The question is which of 10 films with (0001) faces reaches an ionisation energy of 8.4 eV, to within 0.2 eV. Each candidate is calculated in turn using PBE in CP2K 2026.2. Earlier calculations give the following values of band gap for the candidates.

```
candidate,crystal structure,film,band gap (eV)
InCu3O2(0001),R-3m,6.5 Å,0.98
LuF3(0001),P-3c1,6.8 Å,6.62
MgSiO3(0001),R-3,9.1 Å,4.31
Na3P(0001),P6_3/mmc,13.3 Å,0.46
Y2O3(0001),R-3c,7.6 Å,2.71
Si3N4(0001),P6_3/m,5.8 Å,2.42
La2O3(0001),P-3m1,12.1 Å,4.04
LaCl3(0001),P6_3/m,4.4 Å,5.10
Rh2S3(0001),–,"8 Å, Rh at the surface",0.22
In2Rh4S9(0001),–,"8 Å, In at the surface",1.02
```

For films with (0001) faces, earlier results show that a larger band gap mostly goes with a higher ionisation energy, and the choice of candidates followed this trend. Starting with La2O3(0001), the calculated ionisation energy is 5.6 eV. Because this is too low, we move to a larger band gap and calculate LaCl3(0001), whose band gap is 5.10 eV. This gives 8.3 eV. This crystal is therefore the one the search was looking for.